Matching a wanted change in volume per atom within point defects in crystals that contain oxygen

This part records a search among 11 point defects in crystals that contain oxygen for a change in volume per atom of 6.39 %, within 0.20 %. Each candidate was calculated on its own with HSEsol in the unnamed code. Earlier calculations give the distance to the site's neighbours for all candidates. I list them below.

| candidate | crystal structure | defect | mean distance to neighbours (Å) |
|---|---|---|---|
| SiO2 | Ibam | H-doped, cell of 54 atoms | 1.7959 |
| Ca2Nb2O7 | Fd-3m | Na-doped, cell of 44 atoms | 2.3320 |
| YVO4 | I4_1/a | Se-doped, cell of 24 atoms | 2.2696 |
| BiFeO3 | R3c | In-doped, cell of 40 atoms | 2.1298 |
| KNbO3 | Amm2 | N-doped, cell of 40 atoms | 2.0340 |
| Rh2WO6 | P4_2/mnm | Cr-doped, cell of 36 atoms | 1.9187 |
| KZn2BBr2O3 | R32 | Cd-doped, cell of 63 atoms | 2.1460 |
| CoPtO2 | R-3m | In-doped, cell of 28 atoms | 2.0698 |
| WO3 | P4/nmm | V-doped, cell of 32 atoms | 1.8132 |
| LiNbO3 | R-3 | Ru-doped, cell of 40 atoms | 1.9391 |
| GaCuO2 | Pna2_1 | 25% Al | 1.7576 |

For point defects in crystals that contain oxygen, the earlier data suggest a pattern: the distance to the site's neighbours and the change in volume per atom mostly rise together. So when I needed a larger change in volume per atom, I looked at candidates with a larger distance to the site's neighbours.

First I calculated In-doped CoPtO2 and got 4.22 %. Since the result was too low, the next candidate needed a larger distance to the site's neighbours. I chose Se-doped YVO4, with 2.2696 Å, and got 6.36 %. This crystal is the one I was looking for, so the search ends here.